Sought: the biaxial strain in the (001) plane at which Pt4Ru (I4/mmm) has a density of 19.11 g/cm³, within 0.02 g/cm³. Calculated with PBE in VASP. Runs are possible only at the following settings: -1.5, -0.75, 0, +0.75 and +1.5 %.

The first run, at -0.75 %, gives 19.35 g/cm³. The value so far is too high. Since stretching a crystal usually lowers its density, the next run uses 0 %, which gives 19.22 g/cm³. A straight line through the last two runs reaches the target at about +0.63 %. The nearest available setting, +0.75 %, gives 19.10 g/cm³. This meets the target within the tolerance. The search ends after three runs.

The runs, in the order in which they were carried out, are as follows.

| strain (%) | density (g/cm³) |
|---|---|
| -0.75 | 19.35 |
| 0 | 19.22 |
| 0.75 | 19.10 |